Which of these 14 crystals of three elements has a volume per atom of 10.3 Å³, within 0.9 Å³? To answer that, the candidates were calculated one at a time with r2SCAN in VASP 6.6.1.

What we did know from the start is the mean atomic mass of each crystal:

| candidate | structure | mean atomic mass (u) |
|---|---|---|
| RbMgF3 | cubic perovskite | 33.4 |
| TiC3O8 | Cmmm | 17.7 |
| YAlN2 | P4/nmm | 36.0 |
| In5Sb3As2 | R3m | 108.9 |
| Pt4SiGe3 | Pm | 128.3 |
| Cu2AgSn | Heusler | 88.4 |
| MgCd2O3 | P3m1 | 49.5 |
| GaAlP2 | P3m1 | 39.7 |
| Cd3Te2Se | Cm | 111.9 |
| FeCo2Pd | I4/mmm | 70.0 |
| CsLi2Cl3 | Cmcm | 42.2 |
| Co4SiGe | P-6m2 | 56.1 |
| PtBiSb | R3 | 175.3 |
| Hf3TaSi8 | C222 | 78.4 |

For crystals of three elements, earlier results suggest a trend: the mean atomic mass and the volume per atom tend to rise together, so those with a higher mean atomic mass mostly have a larger volume per atom. This guides which one to pick.

I started with FeCo2Pd, which gives 12.3 Å³. Too high, so the next choice is a crystal whose mean atomic mass is lower. That is Co4SiGe, at 56.1 u, and it comes out at 10.8 Å³. This is close enough to the target of 10.3 Å³, so the search ends here, after two runs.